**A step-by-step screen of crystals of space group Pmm2 for a wanted shear modulus**

Suppose we need a crystal with a shear modulus of 75 GPa, within 4 GPa, and we have 11 crystals of space group Pmm2 to choose from. The shear modulus is calculated with PET-OMat-S in UPET 0.3.1, one candidate at a time.

We can draw on earlier calculations here, since they give the mean nearest-neighbour distance of every candidate. The table that follows summarizes them.

| candidate | mean nearest-neighbour distance (Å) |
|---|---|
| MnCoNi6 | 2.47 |
| HfTiV2Mo8 | 2.74 |
| Al4In4Sb5As3 | 2.66 |
| Ga2In2As3P | 2.52 |
| TiTa2NbN4 | 2.21 |
| ZnAg6Si | 2.79 |
| FeCo3Ni3Ru | 2.50 |
| MnFe2Ni5Pd4 | 2.59 |
| TaNb3P4 | 2.55 |
| MnFe2Ni5Pt4 | 2.57 |
| ErZrHf2 | 3.19 |

Earlier work on crystals of space group Pmm2 shows a trend that helps here, since a larger mean nearest-neighbour distance tends to come with a lower shear modulus. Following this trend, we can pick the next candidate more sensibly.

For FeCo3Ni3Ru, the first candidate, the result is 90 GPa. This is too high, so we next try a crystal with a larger mean nearest-neighbour distance: MnFe2Ni5Pt4, whose mean nearest-neighbour distance is 2.57 Å. It gives 95 GPa. The rule of thumb did not work for MnFe2Ni5Pt4, whose result lies further from the target. The mean nearest-neighbour distance is evidently not the whole story, and we keep searching. Since the result is too high, the next candidate should have a larger mean nearest-neighbour distance. Al4In4Sb5As3, at 2.66 Å, gives 25 GPa. From a linear estimate based on the last two results, the target lies at a mean nearest-neighbour distance of about 2.60 Å. Among those left, MnFe2Ni5Pd4 is nearest (2.59 Å) and gives 75 GPa. With this result we have found the crystal we were after, and no further calculations are needed. In total, the search for 75 GPa took four runs.